**Matching a required longitudinal speed of sound within crystals of space group I4mm**

The question is which of 9 crystals of space group I4mm has a longitudinal speed of sound of 4.45 km/s, within 0.10 km/s. I calculate the longitudinal speed of sound with SevenNet-l3i5 in SevenNet 0.13.0, one candidate at a time.

I collected the mean nearest-neighbour distance of the candidates from earlier calculations in the following table.

```json
[
  {"candidate": "HfTaNbC3", "mean nearest-neighbour distance (Å)": 2.24},
  {"candidate": "TiTaNbC3", "mean nearest-neighbour distance (Å)": 2.20},
  {"candidate": "Zr4Ti4Ag3Au", "mean nearest-neighbour distance (Å)": 2.87},
  {"candidate": "YScInN3", "mean nearest-neighbour distance (Å)": 2.28},
  {"candidate": "TaNb3Ge4Sn2Sb2", "mean nearest-neighbour distance (Å)": 2.76},
  {"candidate": "Al4CoNiAg2", "mean nearest-neighbour distance (Å)": 2.57},
  {"candidate": "TaNbVC3", "mean nearest-neighbour distance (Å)": 2.14},
  {"candidate": "TaNb2CN2", "mean nearest-neighbour distance (Å)": 2.18},
  {"candidate": "Nb2AlCN2", "mean nearest-neighbour distance (Å)": 2.08}
]
```

Earlier results for crystals of space group I4mm show that those with a larger mean nearest-neighbour distance mostly have a lower longitudinal speed of sound. This relation guides the choice among the candidates. For Nb2AlCN2, the first candidate, I get 7.97 km/s. The value lies above the target, which points to a larger mean nearest-neighbour distance. The next candidate is TaNb3Ge4Sn2Sb2, with 2.76 Å, and it yields 4.88 km/s. From the last two runs, a straight line reaches the target at a mean nearest-neighbour distance of about 2.85 Å. I took Zr4Ti4Ag3Au (2.87 Å), the nearest one left, and got 4.50 km/s. That matches the target of 4.45 km/s, and the search ends after three runs.